Finding the pressure that gives ReSnTe2Se2 (Pm) the wanted mean nearest-neighbour distance

At which pressure does the mean nearest-neighbour distance of ReSnTe2Se2 (Pm) reach 2.599 Å, within 0.001 Å? We answer this with r2SCAN+rVV10 calculations in VASP. We can run the calculations only at 0, 1.5, 3 and 4.5 GPa.

We begin with 3 GPa, which gives 2.592 Å.

The current value is too low. Physics tells us that pressure usually brings the atoms closer together. On that basis we pick 0 GPa next and get 2.606 Å.

From the last two runs, a linear estimate gives about 1.5 GPa. The nearest setting we can use is 1.5 GPa, and it gives 2.599 Å.

With this result inside the tolerance, the search is complete.